**Searching films with (100) faces that contain nickel for a wanted maximum atomic spin moment**

Out of 16 films with (100) faces that contain nickel, which one has a maximum atomic spin moment of 2.892 μB (within 0.100 μB)? To find out, we calculated the maximum atomic spin moment for the candidates one after the other, using PBE in SIESTA.

From earlier calculations we already know the density of states near the Fermi level for every candidate. These values are shown here:

```json
[
  {"candidate": "AlCoNi3Pt(100)", "crystal structure": "–", "film": "13 Å, Al at the surface", "DOS within 0.2 eV of the Fermi level (states/eV per atom)": 1.1},
  {"candidate": "AlCo2Ni(100)", "crystal structure": "I4/mmm", "film": "7.1 Å", "DOS within 0.2 eV of the Fermi level (states/eV per atom)": 1.4},
  {"candidate": "FeNiPt(100)", "crystal structure": "Imm2", "film": "4.0 Å", "DOS within 0.2 eV of the Fermi level (states/eV per atom)": 1.1},
  {"candidate": "FeNi(100)", "crystal structure": "C2/m", "film": "8.3 Å", "DOS within 0.2 eV of the Fermi level (states/eV per atom)": 1.0},
  {"candidate": "CoNi3PtRu(100)", "crystal structure": "–", "film": "13 Å, Ru at the surface", "DOS within 0.2 eV of the Fermi level (states/eV per atom)": 1.4},
  {"candidate": "Ni3Cu(100)", "crystal structure": "I4/mmm", "film": "7.1 Å", "DOS within 0.2 eV of the Fermi level (states/eV per atom)": 1.5},
  {"candidate": "FeNi2(100)", "crystal structure": "I4/mmm", "film": "5.0 Å", "DOS within 0.2 eV of the Fermi level (states/eV per atom)": 1.4},
  {"candidate": "Ni4Pt3(100)", "crystal structure": "C2/m", "film": "16.0 Å", "DOS within 0.2 eV of the Fermi level (states/eV per atom)": 1.6},
  {"candidate": "NiPd(100)", "crystal structure": "C2/m", "film": "13.0 Å", "DOS within 0.2 eV of the Fermi level (states/eV per atom)": 1.7},
  {"candidate": "Ni2Rh3(100)", "crystal structure": "C2/m", "film": "3.8 Å", "DOS within 0.2 eV of the Fermi level (states/eV per atom)": 1.9},
  {"candidate": "Ni5Pd(100)", "crystal structure": "C2/m", "film": "18.6 Å", "DOS within 0.2 eV of the Fermi level (states/eV per atom)": 1.8},
  {"candidate": "MnGaNi2(100)", "crystal structure": "I4/mmm", "film": "7.6 Å", "DOS within 0.2 eV of the Fermi level (states/eV per atom)": 0.7},
  {"candidate": "Fe2CoNi3(100)", "crystal structure": "C2", "film": "8.1 Å", "DOS within 0.2 eV of the Fermi level (states/eV per atom)": 1.0},
  {"candidate": "VNi4Si2Ge(100)", "crystal structure": "–", "film": "9 Å, V at the surface", "DOS within 0.2 eV of the Fermi level (states/eV per atom)": 0.7},
  {"candidate": "FeNi3(100)", "crystal structure": "Pmmn", "film": "6.1 Å", "DOS within 0.2 eV of the Fermi level (states/eV per atom)": 1.2},
  {"candidate": "Ni3Pd(100)", "crystal structure": "Pmmn", "film": "8.4 Å", "DOS within 0.2 eV of the Fermi level (states/eV per atom)": 2.0}
]
```

For films with (100) faces that contain nickel, a higher density of states near the Fermi level usually goes along with a smaller maximum atomic spin moment, based on earlier results. This helped us choose the next candidate.

For Ni4Pt3(100), our first candidate, we get a maximum atomic spin moment of 0.863 μB. That falls short of the target. Moving to a lower density of states near the Fermi level, we tried Fe2CoNi3(100) at 1.0 states/eV per atom, which gives 2.870 μB. This matches 2.892 μB within the tolerance, so the search is over.